Among 13 crystals of space group P2/m, I searched for one with a maximum zone-centre phonon frequency without LO shift of 394 cm⁻¹, within 20 cm⁻¹. The calculations used PET-OMAD-S in UPET, one candidate per run. Each candidate's bulk modulus is known from earlier calculations, as follows:

| candidate | bulk modulus (GPa) |
|---|---|
| TaNbN2 | 305 |
| Hf4Si3Ge | 128 |
| ZrW2MoN4 | 327 |
| YAlIn2N4 | 161 |
| In4Cu3Au | 80 |
| NbW3 | 258 |
| LuScIn2N4 | 192 |
| Li2ScTaS4 | 66 |
| Ti4Si3Ge | 127 |
| Hf5Nb3N8 | 265 |
| ScAl2GaN4 | 213 |
| Zr4Si3Ge | 118 |
| W3MoSi8 | 212 |

Earlier results tell us something about crystals of space group P2/m. When the bulk modulus is higher, the maximum zone-centre phonon frequency without LO shift is mostly higher too. I relied on that.

ZrW2MoN4 came first. Its maximum zone-centre phonon frequency without LO shift is 607 cm⁻¹. The result is above the target. I moved to a crystal with a lower bulk modulus, ScAl2GaN4 with 213 GPa. It comes out at 688 cm⁻¹. ScAl2GaN4 took the result further from the target. That shows the bulk modulus is only a rough guide. Since the result is too high, the next candidate has a lower bulk modulus. We choose Li2ScTaS4 (66 GPa) and obtain 383 cm⁻¹. So this is the crystal that meets 394 cm⁻¹.